The task: find the biaxial strain in the (001) plane at which VCr2Te4 (C2/m) has a density of 7.17 g/cm³, give or take 0.02 g/cm³. Each trial is a PBEsol calculation run in VASP 6.6.1. The available settings are limited to -3, -2, -1 and 0 %.

Run one is at 0 % and yields 7.07 g/cm³. With the result too low, we use a piece of physics: stretching a crystal usually lowers its density. That puts the next setting at −2 %, and the calculation gives 7.28 g/cm³. The last two runs define a straight line that meets the target at around −1.0 %. At −1 %, the closest setting, we get 7.17 g/cm³. This is within the tolerance, so the search ends here.